Which of 11 sheets that contain hafnium has an energy above the bulk of 0.450 J/m², within 0.004 J/m²? To find out, the energy above the bulk is calculated with SevenNet-l3i5+D3(BJ) in SevenNet, one candidate at a time.

For every candidate, the layer spacing is known from previous calculations, as the following table shows.

| candidate | form | layer spacing (Å) |
|---|---|---|
| ZrHf2S6 | 2 layers | 5.7963 |
| HfTiS4 | 2 layers | 5.6672 |
| Hf2TiS6 | 2 layers | 5.7161 |
| ZrHfSe2S2 | 2 layers | 5.9779 |
| Hf2PS2Cl | 4 layers | 5.8973 |
| ZrHfSe3S | 2 layers | 6.0799 |
| ZrHf3S8 | 2 layers | 5.7959 |
| ZrHfS4 | 2 layers | 5.7946 |
| Zr2Hf3S10 | 2 layers | 5.7943 |
| ZrHfN2Cl2 | 2 layers | 9.1924 |
| ZrHfSeS5 | 2 layers | 9.0414 |

The choice is guided by a trend seen in earlier results for sheets that contain hafnium: those with a larger layer spacing mostly have a lower energy above the bulk.

The calculation begins with ZrHfS4 and returns 0.401 J/m².

That is too low, so the next candidate should have a smaller layer spacing: HfTiS4, with 5.6672 Å. It gives 0.478 J/m².

Since the value is above the target, the search moves to a crystal with a larger layer spacing, namely Zr2Hf3S10 (5.7943 Å), which gives 0.401 J/m².

The value lies below the target. A smaller layer spacing is needed, and Hf2TiS6, with 5.7161 Å, gives 0.449 J/m².

With that, the target of 0.450 J/m² is met within the tolerance, and the search has found its crystal after four runs.